We searched for the pressure that brings the lattice parameter c of Zr3HfSe8 (P-4m2) to 13.0499 Å within 0.0050 Å, using LDA in the unnamed plane-wave code. The possible settings are 0, 0.5, 1, 1.5 and 2 GPa, and no others.

Starting at 0.5 GPa, we obtain 13.1014 Å. The value so far is too high. Since pressure usually shortens the lattice parameters, the next setting is 1.5 GPa, which gives 13.0472 Å. That matches 13.0499 Å within tolerance, so the search stops here, after two runs. Interpolation between the runs gives about 1.450 GPa for exactly 13.0499 Å.